Finding the biaxial strain in its plane that gives In2SeS (single layer) a target film height

At what biaxial strain in its plane does In2SeS (single layer) reach a film height of 5.28 Å, to within 0.01 Å? Calculations with r2SCAN in VASP can settle this. For this one, runs can be done at -1.2, 0, +1.2 and +2.4 % and nowhere in between.

The run at 0 % is the starting point, and it yields 5.23 Å.

This falls short of the target. To find out which way to move, the next run is at +2.4 %, and it comes out at 5.13 Å.

The linear estimate through the last two runs is about -1.2 %. Running the nearest setting, -1.2 %, gives 5.28 Å.

The result is within the tolerance around the target, which ends the search after three runs.